# Which of the films that contain beryllium has the wanted band gap

Our target is a band gap of 0.9 eV, with a tolerance of 0.1 eV, somewhere among 8 films that contain beryllium. We calculate the candidates one by one with PBE in the unnamed code. The following table gives the mean nearest-neighbour distance for each candidate, as obtained in earlier calculations.

| candidate | crystal structure | film | mean nearest-neighbour distance (Å) |
|---|---|---|---|
| BeS(110) | zinc blende | 15.5 Å | 2.081 |
| YNbBe2Si2(11-20) | P-3m1 | 7.5 Å | 2.368 |
| MgBe3O4(11-20) | P3m1 | 7.2 Å | 1.641 |
| ZnBe3Te2S2(11-20) | R3m | 5.8 Å | 2.210 |
| ZnBe3TeSe2S(010) | Cm | 7.6 Å | 2.168 |
| Be3CdTe2S2(11-20) | R3m | 3.9 Å | 2.200 |
| BeCdTeSe(11-20) | P3m1 | 6.2 Å | 2.349 |
| BeCdSn2P4(100) | I-4 | 5.7 Å | 2.311 |

To choose the next candidate, the workflow relies on earlier results for films that contain beryllium: in these, a larger mean nearest-neighbour distance mostly comes with a smaller band gap.

The search begins with Be3CdTe2S2(11-20), whose band gap is 2.6 eV. Since the value is too high, we pick YNbBe2Si2(11-20), whose mean nearest-neighbour distance is larger at 2.368 Å. The calculation gives 0.0 eV. Drawing a straight line through the last two results, we expect the target near a mean nearest-neighbour distance of 2.310 Å. The closest remaining candidate is BeCdSn2P4(100) at 2.311 Å, which gives 0.9 eV. This is the crystal the search was looking for.